# Finding a crystal with a set basal-plane thermal expansion coefficient at 300 K among crystals of space group R3m

We searched 11 crystals of space group R3m for one with a basal-plane thermal expansion coefficient at 300 K of 3.2 ×10⁻⁶/K (within 0.2 ×10⁻⁶/K). Candidates were calculated one after another with PBEsol in VASP.

Each candidate's bulk modulus had been calculated earlier. These values are given below.

```
candidate,bulk modulus (GPa)
AlGa3Sb4,52.45
ZnBeTeSe,62.50
RbBrO3,20.03
InBP2,86.24
InBAs2,72.44
B2SbAs,119.17
Ga2SbAs,58.35
Zn2TeSe,56.53
In2PN,86.32
AlN,202.24
AlBAs2,90.34
```

Earlier results for crystals of space group R3m showed that those with a higher bulk modulus mostly have a smaller basal-plane thermal expansion coefficient at 300 K. This guided the choice of candidates. The search began with AlGa3Sb4. Its basal-plane thermal expansion coefficient at 300 K was 6.0 ×10⁻⁶/K. Since the result was too high, we chose ZnBeTeSe, with a higher bulk modulus (62.50 GPa). Its result was 8.1 ×10⁻⁶/K. For ZnBeTeSe, the value moved away from the target, which showed that the bulk modulus was not the only factor. We carried on with the search. Since the result was too high, we chose InBAs2, with a higher bulk modulus (72.44 GPa). Its result was 3.1 ×10⁻⁶/K. The result was within the tolerance, and the search ended with this crystal.